The share of Sb replaced by As at which the longitudinal speed of sound of GaSb (zinc blende) reaches 4.26 km/s, within 0.02 km/s, is sought. It is determined by calculations with PBE in VASP. Calculations are available only at the settings 0, 25, 50 and 75 %.

At 0 %, a value of 3.97 km/s is obtained.

At the outermost setting used in the first run, the value came out too low, which leaves only the settings on one side. Of these, 25 % is taken next and gives 4.13 km/s.

From a straight line through the two latest points, the target is expected at about 45 %. A run at 50 %, the nearest possible setting, gives 4.26 km/s.

Agreement with the target within the tolerance is reached, and the search is closed, three runs having been made.